What we set out to find was the biaxial strain in the (11-20) plane that brought the band gap of Mg6ZnO7 (R-3m) to 3.38 eV within 0.01 eV, using revPBE+D3(BJ) calculations in CP2K 2026.2. All the crystal structures had been relaxed beforehand with PBE, and those were the structures the calculations used. Only the settings -0.5, 0, +0.5 and +1 % are admissible for the calculations.

The first run, at 0 %, gave 3.33 eV. Since the result was too low and one run said nothing about the direction, the next run went at +1 %. It came out at 3.17 eV. We drew a straight line through the last two points, which hit the target near -0.31 %. We ran at -0.5 %, the closest setting we had, and got 3.38 eV. This result was close enough to the target of 3.38 eV, and the search ended after three runs.

To keep track, we put all of those runs into one table, in the order we ran them.

| strain (%) | band gap (eV) |
|---|---|
| 0 | 3.33 |
| 1 | 3.17 |
| -0.5 | 3.38 |